**Mo5B6 (Cmmm): solving for the biaxial strain in the (010) plane that yields a given density**

Goal of this workflow: a density of 8.44 g/cm³ (within 0.02 g/cm³) for Mo5B6 (Cmmm), reached by adjusting the biaxial strain in the (010) plane. Each run is a PBEsol calculation in the unnamed plane-wave code. You can choose from 0, +1, +2 and +3 %. Other settings cannot be run.

The first run, at +1 %, gives 8.35 g/cm³.

We know that stretching a crystal usually lowers its density. With the current value too low, the workflow steps to 0 % and obtains 8.45 g/cm³.

Since the value is within the tolerance, the workflow stops at this point.